The aim of this numerical experiment is to find, among 13 crystals of three elements, one whose minimum direct gap is 1.860 eV within 0.300 eV. The minimum direct gap is calculated with HSE06@PBE in GPAW, one candidate at a time. As a preliminary step, the crystal structures had been relaxed with PBE, and these structures were then used unchanged.

The following table lists the mean atomic mass of each candidate, which is already known.

```
candidate,mean atomic mass (u)
Zn2P2O7 (C2/m),27.70
CsLiI2 (P-3m1),98.41
LiYF4 (R-3m),28.64
Na2ZnS2 (P2_1/c),35.10
LiHF2 (R-3m),11.49
Hf2P2S (P-3m1),90.20
AlBO3 (R-3c),17.16
SiTeO4 (Cmmm),36.61
Ba4TeSe3 (Pm-3m),114.23
Zn2TeS (P3m1),72.60
YBiO4 (I4_1/amd),60.31
InAlN2 (R-3m),42.45
NaBiS2 (Fdd2),74.02
```

In earlier results for crystals of three elements, those with a higher mean atomic mass have mostly shown a smaller minimum direct gap, and the selection of candidates relies on this.

1. The calculation for AlBO3, the first candidate, yields 8.027 eV.
2. The result is above the target, so we continue with Hf2P2S, a candidate with a higher mean atomic mass (90.20 u), and obtain 1.207 eV.
3. By a straight line through the last two results, the target lies near a mean atomic mass of 83.21 u. NaBiS2 comes closest among the rest (74.02 u) and gives 1.746 eV.

This lies within the tolerance around the target of 1.860 eV, so this crystal is the one sought, found after three runs.